**A target maximum zone-centre phonon frequency without LO shift: choosing among crystals that contain sulfur**

Suppose we need a maximum zone-centre phonon frequency without LO shift of 569.2 cm⁻¹, within 9.0 cm⁻¹, and have 9 crystals that contain sulfur to choose from. Using PET-OMat-S in UPET, we calculate the maximum zone-centre phonon frequency without LO shift of one candidate after another. We start from the mean nearest-neighbour distance values of the candidates, which come from earlier calculations:

```
candidate    structure  mean nearest-neighbour distance (Å)
Ba2BiSbS6        Fm-3m                                 2.75
Zn2TeS           P-4m2                                 2.47
LaTa2AlS8           Cm                                 2.34
Cu2B2Te3S           C2                                 2.17
HgSnS2           P-4m2                                 2.67
Zn6Te3Se2S          Pm                                 2.50
Cd2HgSeS2         P3m1                                 2.60
GaAuHg2Se3S         Cm                                 2.48
Sb2TeS2         I4/mmm                                 2.88
```

We can use a trend from earlier results: in crystals that contain sulfur, a larger mean nearest-neighbour distance usually comes with a lower maximum zone-centre phonon frequency without LO shift.

We start with Cd2HgSeS2. Its maximum zone-centre phonon frequency without LO shift comes out as 268.6 cm⁻¹. Since the value is too low, the next candidate has a smaller mean nearest-neighbour distance: Cu2B2Te3S with 2.17 Å, giving 568.0 cm⁻¹. So this is the crystal we wanted, found after two runs.